We have 15 crystals of four elements. We want one whose band gap is 2.6 eV, give or take 0.2 eV. The band gap comes from r2SCAN calculations in GPAW 26.7.0, one crystal after another. The structures used here come from an earlier relaxation with PBE. The mean atomic mass is already known for each candidate. The table lists it.

| candidate | structure | mean atomic mass (u) |
|---|---|---|
| HfTiNb2Ge8 | C222 | 82.77 |
| CoCu2SnS4 | I-42m | 54.12 |
| Nb3AlGa2N8 | Pm | 39.80 |
| Cs2NaLaF6 | Fm-3m | 54.17 |
| GaInAsN | R3m | 68.37 |
| HfTiGe2O8 | I-4m2 | 41.63 |
| LiTa2CuO6 | R3 | 52.84 |
| AlGa4Sb2As3 | Cm | 77.42 |
| In2Cu2Te3S | C2 | 96.45 |
| Ta3VCr2C6 | P3 | 64.15 |
| MgZnAl4O8 | F-43m | 23.26 |
| MgTi2PbO6 | I4mm | 42.32 |
| AlGaInN3 | P3m1 | 42.26 |
| AlGaInSb3 | P3m1 | 96.13 |
| Hf2TiMoN4 | P4mm | 69.60 |

We use a trend from earlier results. In crystals of four elements, the band gap is mostly smaller when the mean atomic mass is higher. For GaInAsN, the first candidate, the band gap is 0.0 eV. Since the result is too low, we choose a crystal with a lower mean atomic mass. This is MgTi2PbO6, at 42.32 u. Its result is 2.6 eV. This crystal meets the target of 2.6 eV. The search ends after two runs.